## Matching a target electron affinity among films that contain oxygen

This search looked for a crystal among 10 films that contain oxygen whose electron affinity came to 1.945 eV within 0.100 eV, calculating each candidate in turn with PBE+D4 in CP2K. Before these calculations, all structures had been relaxed using PBEsol.

The following table gives the band gap of the candidates, as found in earlier calculations.

| candidate | crystal structure | film | band gap (eV) |
|---|---|---|---|
| Ga2O3(100) | C2/m | 17.9 Å | 2.25 |
| Li2HIO(001) | Pnma | 6.5 Å | 4.04 |
| ZnO(10-10) | wurtzite | 5.6 Å | 1.37 |
| InCuO2(11-20) | P6_3/mmc | 8.3 Å | 0.15 |
| SiO2(101) | rutile | 4.5 Å | 5.71 |
| CaSb2O6(11-20) | P-31m | 7.9 Å | 1.59 |
| KLaC2O6(010) | Cm | 7.8 Å | 4.34 |
| Si2N2O(010) | Cmc2_1 | 8.3 Å | 3.01 |
| CsCNO(100) | Pnma | 11.7 Å | 4.45 |
| AlBiO3(11-20) | R3c | 8.0 Å | 2.13 |

Earlier results for films that contain oxygen had shown that those with a larger band gap mostly had a smaller electron affinity. This guided the choice of candidates.

The first candidate, ZnO(10-10), gave an electron affinity of 4.513 eV. Since the value was above the target, the search moved to a larger band gap with CsCNO(100), at 4.45 eV, which gave 1.323 eV. A straight line through the last two results put the target at a band gap of about 3.85 eV. Of the remaining candidates, Li2HIO(001) (4.04 eV) came nearest and gave 1.931 eV. This was the crystal that had been looked for, and the search ended.